# Finding the pressure that gives Ta2O5 (Cmmm) a chosen density

At which pressure does the density of Ta2O5 (Cmmm) reach 7.675 g/cm³, within 0.010 g/cm³? We answer this with calculations using PBEsol in VASP 6.6.1. Runs can be done at 0, 1.5, 3, 4.5 and 6 GPa, and at no other setting.

Run 1 is at 0 GPa and gives 7.585 g/cm³. The next run uses 1.5 GPa and gives 7.634 g/cm³. This choice follows from two facts: the value so far is too low, and pressure raises the density. A linear estimate from the last two runs puts the target near 2.8 GPa. We use the closest available setting, 3 GPa. It gives 7.682 g/cm³. The result meets the target of 7.675 g/cm³ within the tolerance. The search stops here.